# A target formation energy among crystals of space group P-1

The goal is to find, among 11 crystals of space group P-1, a crystal with a formation energy of -1.6069 eV/atom. A deviation of 0.1000 eV/atom is accepted. The formation energy of each candidate is computed separately with r2SCAN in the unnamed code.

The volume per atom of each candidate is known from earlier calculations. The values are listed below.

\begin{tabular}{lr}
\hline
candidate & volume per atom (Å³) \\
\hline
ZrHf3O8 & 11.1 \\
NbBiO4 & 13.7 \\
CaCuAuSn2 & 22.8 \\
TaW12Mo & 16.0 \\
ZrGe2SnO8 & 10.0 \\
TaVO5 & 11.1 \\
Si4GeSn & 22.7 \\
MgSn3O4 & 17.6 \\
ZrHfPb4 & 25.2 \\
Nb2Cu3O8 & 11.5 \\
ZnSn3O4 & 17.7 \\
\hline
\end{tabular}

Among crystals of space group P-1, a larger volume per atom mostly goes with a higher formation energy. The search uses this rule to choose the next candidate. We start with ZrHf3O8. The calculation gives -3.7455 eV/atom. The result falls short of the target. So we choose Si4GeSn, whose volume per atom is larger at 22.7 Å³. Its result is 0.0594 eV/atom. A straight line through the last two results puts the target at a volume per atom of about 17.6 Å³. Of the crystals left, MgSn3O4 comes nearest with 17.6 Å³, and it gives -1.6397 eV/atom. The tolerance is met by this crystal. The search took three runs in total.